## On the pressure required for a prescribed band gap of RbLiTa2O6 (R32)

The aim is to identify the pressure for which RbLiTa2O6 (R32) exhibits a band gap of 2.421 eV within 0.010 eV. The calculations employ PBEsol as implemented in ABINIT. Calculations could be carried out only at 0, 5, 10 and 20 GPa.

A first calculation is made at 0 GPa, giving 2.300 eV. A result that is too low at the outermost setting leaves only one direction open. The subsequent run therefore used 10 GPa, for which the value was 2.483 eV.

The straight line through the preceding two runs meets the target at roughly 6.6 GPa. At the nearest available setting, 5 GPa, the result is 2.420 eV. The result agrees with the target of 2.421 eV within the tolerance, which concludes the search.